Which of 13 crystals that contain nitrogen has a band gap of 0.516 eV, within a tolerance of 0.100 eV? To answer this, the band gap is computed for each candidate in turn with PBE in ABINIT 10.8.3. Prior to these calculations, the structures were relaxed with LDA.

The mean atomic mass of each candidate is already known and is listed in the following table.

```
candidate  structure  mean atomic mass (u)
In3AsPN         P3m1                    77
GaAlN2        Pmc2_1                    31
TaNbCN           R3m                    75
Ti2Nb3N5       P-6m2                    44
ScInN2          P3m1                    47
GeSn5N8           Pm                    56
Al5InN6           R3                    28
Al3BN4         P-43m                    18
HfTiWN3         P3m1                    75
Hf5GeN8           Pm                    77
Ru3WN4         P-3m1                    68
TaNbN2          Pmm2                    75
Si3Ge3N8          C2                    30
```

In crystals that contain nitrogen, a higher mean atomic mass has usually been associated with a smaller band gap. This observation, limited to crystals that contain nitrogen, guides the order in which candidates are examined.

For TaNbN2, the first candidate, the band gap is found to be 0.000 eV. As the result is too low, GeSn5N8 is chosen next, its mean atomic mass of 56 u being lower. It produces 0.483 eV. Accordingly, this is the crystal sought, and no further candidates need to be examined.